The question was which of 9 crystals of space group P-6m2 that contain germanium had a shear modulus of 55 GPa, within 1 GPa. We calculated the shear modulus one candidate at a time, with PET-OMAD-S in UPET 0.3.1. The table below gave the volume per atom for every candidate, taken from earlier calculations.

| candidate | volume per atom (Å³) |
|---|---|
| BaScGeH | 22.11 |
| CaYGeH | 21.52 |
| ZrTiGe2 | 18.39 |
| CaScGeH | 18.74 |
| La2CdPtGe2 | 23.49 |
| La2AgPtGe2 | 22.45 |
| TiMoSiGe | 15.17 |
| Zr4AlGe | 19.39 |
| Cs2GeCS | 25.46 |

We relied on a trend from earlier results for crystals of space group P-6m2 that contain germanium: a larger volume per atom mostly came with a lower shear modulus.

First up was La2CdPtGe2. Its shear modulus was 36 GPa. To bring the value up, the next pick had a smaller volume per atom. It was Zr4AlGe, whose volume per atom was 19.39 Å³, and the result was 55 GPa. This was the crystal we wanted, so we stopped there.